## The biaxial strain in the (110) plane at which GaBP2 (P-4m2) reaches a given mean nearest-neighbour distance

For GaBP2 (P-4m2), the mean nearest-neighbour distance should be 2.122 Å, within 0.001 Å. Which biaxial strain in the (110) plane gives this? WC calculations in GPAW are used to find out. Runs are possible only at -1.2, 0, +1.2 and +2.4 %.

Start at 0 %. The result is 2.112 Å. The result is too low. Recall that stretching a crystal usually moves its atoms apart. We therefore try +2.4 % and get 2.131 Å. A linear estimate from the last two runs gives about +1.3 %. The closest setting we can use is +1.2 %. The result is 2.122 Å. That is close enough. The search took three runs.